Which of 10 crystals that contain selenium has a density of states near the Fermi level of 0.358 states/eV per atom, within 0.020 states/eV per atom? To answer this, we calculated the density of states near the Fermi level of the candidates one at a time, with PBEsol in GPAW 26.7.0 with local orbitals. The mean atomic mass of every candidate is already known and is listed in the table below.

| candidate | mean atomic mass (u) |
|---|---|
| Pd3TeSe5 (P31m) | 93.52 |
| HgSnTeSe (P4/mmm) | 131.47 |
| Fe2TeSe (Pmmn) | 79.57 |
| GaAgTeSe (P3m1) | 96.04 |
| WMoSe6 (Amm2) | 94.20 |
| V2Se5 (I4/mmm) | 70.96 |
| CdSnSe2 (P4/mmm) | 97.27 |
| FeCu2SnSe4 (I-42m) | 77.19 |
| Li2TaNbSe6 (P4/m) | 76.16 |
| LiFeSe2 (P6_3mc) | 55.18 |

Since earlier work on crystals that contain selenium found that a higher mean atomic mass usually accompanies a lower density of states near the Fermi level, the candidates were chosen with this in mind.

1. The search opened with WMoSe6, which gave 0.565 states/eV per atom.
2. Since the value lay above the target, the next candidate was CdSnSe2, which has a higher mean atomic mass of 97.27 u, and its calculation returned 0.194 states/eV per atom.
3. That was lower than wanted, so the search continued with GaAgTeSe, which has a lower mean atomic mass at 96.04 u. Its result was 0.360 states/eV per atom.

The search therefore stopped with this crystal as the one being looked for.